Calculations with PBEsol in SIESTA search 14 crystals that contain titanium for a density of states near the Fermi level of 1.115 states/eV per atom, within 0.040 states/eV per atom. One candidate is calculated at a time.

The mean nearest-neighbour distance of every candidate is known from earlier calculations. It is listed in the following table.

| candidate | mean nearest-neighbour distance (Å) |
|---|---|
| TiRu (CsCl type) | 2.64 |
| LuTiSO6 (P312) | 1.85 |
| TiMo (Cmmm) | 2.65 |
| Ti3MnS6 (R-3) | 2.39 |
| Ti2NbAl6 (C222) | 2.72 |
| TiTaSi3Ge (C2) | 2.56 |
| TiC (P6_3mc) | 2.03 |
| Ti3Sn (Pm-3n) | 2.67 |
| TiSi (Pnma) | 2.47 |
| TiAl (CsCl type) | 2.74 |
| Ti4C3N (Pm-3m) | 2.14 |
| Ti2Al6Mo (C222) | 2.66 |
| TiTaSi4 (F222) | 2.54 |
| Ti3AlC (Pm-3m) | 2.25 |

Earlier results for crystals that contain titanium suggest a rule. A larger mean nearest-neighbour distance mostly comes with a higher density of states near the Fermi level. Candidates were chosen with this in mind.

1. The first calculation, for TiC, gives 0.128 states/eV per atom.
2. This falls short of the target. TiRu is chosen next, since its mean nearest-neighbour distance of 2.64 Å is larger. The result is 0.259 states/eV per atom.
3. This lies below the target. A larger mean nearest-neighbour distance is needed. TiAl has 2.74 Å and gives 1.164 states/eV per atom.
4. A linear estimate from the last two results gives a mean nearest-neighbour distance of about 2.73 Å. The closest remaining crystal is Ti2NbAl6, at 2.72 Å. Its result is 1.104 states/eV per atom.

This crystal is therefore the one sought.